### Search among crystals that contain cobalt for a prescribed maximum zone-centre phonon frequency without LO shift

Among 15 crystals that contain cobalt, a crystal with a maximum zone-centre phonon frequency without LO shift of 375.75 cm⁻¹, within 10.00 cm⁻¹, was sought. The maximum zone-centre phonon frequency without LO shift was calculated for one candidate at a time with PET-OMat-S in UPET. For each candidate, the mean nearest-neighbour distance is available from earlier calculations and is given in the following table.

| candidate | structure | mean nearest-neighbour distance (Å) |
|---|---|---|
| SrCo2 | cubic Laves | 2.790 |
| Co2NiRu3 | P-3m1 | 2.437 |
| TiTa2Co8W | P3m1 | 2.472 |
| AlFe2Co | P4/mmm | 2.513 |
| Al4CoRh2Ru | P4mm | 2.550 |
| In2Co3Pd3Sb2 | Pmm2 | 2.586 |
| CoNiSi4 | P4/mmm | 2.319 |
| ZnCo2Te4 | spinel | 2.596 |
| TbCoAgB2 | I-4m2 | 2.194 |
| Co2Ni2Ag | R-3m | 2.471 |
| TiV3Co4Si4 | Pm | 2.345 |
| Co4PtRuSi6 | I-42m | 2.328 |
| Fe2CoNi | Cmmm | 2.506 |
| TaCoCuIr | Pmmm | 2.627 |
| Co2CuAg3Sn2 | P-4m2 | 2.734 |

Among crystals that contain cobalt, a larger mean nearest-neighbour distance has mostly gone with a lower maximum zone-centre phonon frequency without LO shift in earlier results, and the selection was made accordingly. For AlFe2Co, the first candidate, the calculated maximum zone-centre phonon frequency without LO shift is 355.49 cm⁻¹. The result is too low. The next candidate, TiTa2Co8W, has a smaller mean nearest-neighbour distance (2.472 Å) and gives 370.23 cm⁻¹. TiTa2Co8W yields 370.23 cm⁻¹ and thus reaches the target of 375.75 cm⁻¹ after two runs.